Goal: find the biaxial strain in the (001) plane at which FePd6Sb (P4/mmm) has a density of 10.69 g/cm³ (±0.01 g/cm³). All runs used SevenNet-0 in SevenNet 0.13.0. Runs are only available at -1.5, 0, +1.5 and +3 %.

At 0 % the result is 10.76 g/cm³.

The value is too high, and since stretching a crystal usually lowers its density, the next run uses +1.5 %. It gives 10.69 g/cm³. Close enough to 10.69 g/cm³, so that ends the search after two runs.